We seek, among 10 crystals of space group I4/mmm, one whose minimum direct gap is 2.92 eV within 0.10 eV, calculating the minimum direct gap of one candidate at a time with r2SCAN+D3(BJ) in VASP. For each candidate, the mean nearest-neighbour distance is already available from earlier calculations:

```
candidate    mean nearest-neighbour distance (Å)
HgI                                        2.697
Na2La2SbCl5                                2.882
Ca4As2O                                    2.556
Ca4CI4                                     2.925
PbF4                                       2.046
LiF                                        1.914
Ca4P2O                                     2.514
HgF                                        2.177
Na2La2NCl5                                 2.741
Ca4Bi2O                                    2.693
```

Among crystals of space group I4/mmm, a larger mean nearest-neighbour distance has mostly gone with a smaller minimum direct gap in earlier results. The choice of candidate follows this trend. Run 1, Na2La2SbCl5: 0.28 eV. Too low, so a crystal with a smaller mean nearest-neighbour distance is next: Ca4P2O, with mean nearest-neighbour distance 2.514 Å. It gives 1.84 eV. Estimate (straight line, last two results): mean nearest-neighbour distance of 2.259 Å. Remaining candidate closest to it: HgF, 2.177 Å. Result: 2.72 eV. Linear estimate from the last two results: mean nearest-neighbour distance about 2.100 Å. Closest remaining candidate: PbF4, at 2.046 Å. Result: 2.73 eV. Since the last result is too low, the next candidate has a smaller mean nearest-neighbour distance: LiF, at 1.914 Å, giving 8.39 eV. The search stops here with no crystal found for the target of 2.92 eV. By the rule of the search and the results so far, the mean nearest-neighbour distance must lie between 1.914 Å and 2.046 Å, but every untried candidate lies outside this range. The closest result was that of PbF4, 2.73 eV. Total: five runs.